I want to find which of 10 crystals that contain oxygen has a band gap of 4.54 eV, within 0.10 eV. I calculate the band gap for one candidate at a time with DD-r2SCANH+SOC in the unnamed plane-wave code. All geometries come from an earlier relaxation with HSE06.

I list the known mean atomic mass of every candidate here:

| candidate | mean atomic mass (u) |
|---|---|
| Zn2GeSnO6 (R3) | 41.8 |
| SrCu2O2 (I4_1/amd) | 49.3 |
| Sr3CdO4 (Pm-3m) | 54.9 |
| TiZn2SnO6 (R3) | 39.3 |
| SrCu4PbO4 (I-4m2) | 61.3 |
| Zn2SiSnO6 (R3) | 37.4 |
| Sr3MgO4 (Pm-3m) | 43.9 |
| Cu2PbO2 (I4_1/amd) | 73.3 |
| BaSr3O4 (Pm-3m) | 58.0 |
| HfZn2SnO6 (R3) | 52.4 |

For crystals that contain oxygen, earlier results suggest that when the mean atomic mass is higher, the band gap is mostly smaller. That guides my next pick. For Zn2SiSnO6, the first candidate, the result is 5.57 eV. To bring the value down I chose Sr3MgO4, whose mean atomic mass of 43.9 u is higher. Its result is 4.94 eV. A straight line through the last two results puts the target at a mean atomic mass of about 48.0 u. Among those left, SrCu2O2 comes nearest (49.3 u), and it gives 3.57 eV. Stopping the search. By the guiding rule and what I have computed, the mean atomic mass of the crystal I am after should sit between 43.9 u and 49.3 u. None of the remaining candidates lies there. Closest so far: Sr3MgO4, at 4.94 eV.